Strain along [010] under uniaxial stress as a means to set the volume per atom of TiSi2O6 (C2)

The question is at which strain along [010] under uniaxial stress the volume per atom of TiSi2O6 (C2) reaches 14.36 Å³, within 0.02 Å³. Calculations with rigid-ion Morse in LAMMPS answer it. Values can be obtained at -0.8, 0, +0.8 and +1.6 %, but not in between.

A first run is made at -0.8 %. The result is 14.26 Å³. The result so far is too low. Since stretching a crystal usually gives it more volume, the next setting is 0 %. It gives 14.36 Å³. With this, the target is reached. Two runs were needed in total.